The goal: among 9 crystals that contain lithium, find a band gap of 1.147 eV. Within 0.100 eV is fine. The band gap comes from PBE, run in PySCF 2.15.1, candidate by candidate. Before these runs, the structures had already been relaxed, using PBEsol. What we know going in is the mean atomic mass of every candidate:

| candidate | structure | mean atomic mass (u) |
|---|---|---|
| CsLiTa2O6 | Fm-3m | 60 |
| NaLiH2 | P4/mmm | 8 |
| Li2P2C | I4/mmm | 18 |
| LiZr | P4/nmm | 49 |
| LiSbSe2 | P3m1 | 72 |
| LiPt3 | Cu3Au type | 148 |
| NaLiO | half-Heusler | 15 |
| Li2TiSiO5 | P4/nmm | 19 |
| Li3As | Fm-3m | 24 |

In crystals that contain lithium, earlier results link the two the other way round. A higher mean atomic mass mostly means a smaller band gap. We let that steer the choice.

We start with LiSbSe2. Its band gap comes out at 0.350 eV.

The value is too low, so we move to a lower mean atomic mass. We take LiZr (49 u) and get 0.000 eV.

The result for LiZr moved away from the target. That goes against the rule of thumb. So the mean atomic mass isn't all that counts. We keep going. Since the value lies below the target, we choose NaLiO, a crystal with a lower mean atomic mass (15 u). It returns 2.968 eV.

The straight line through the last two results hits the target near 36 u in mean atomic mass. Of the crystals left, Li3As is nearest, with 24 u. It comes out at 1.191 eV.

That is close enough to 1.147 eV. We are done after four runs.